Finding the share of Se replaced by S that gives Ga2Se5 (C2/m) the right mean nearest-neighbour distance

To settle which share of Se replaced by S yields a mean nearest-neighbour distance of 2.3087 Å for Ga2Se5 (C2/m), within 0.0080 Å, a series of rVV10 calculations was run in the unnamed code. Runs are available at 0, 40, 60, 80 and 100 % and at no other settings.

The search begins at 80 %, where the result is 2.3287 Å. This result is above the target, and one run alone cannot show which way the setting should move, so the next run is made at 60 %, giving 2.4050 Å. The step took the value further from the target. Trying the other side, at 100 %, gives 2.3097 Å. With that, the target of 2.3087 Å is met within the tolerance, and three runs turned out to be enough.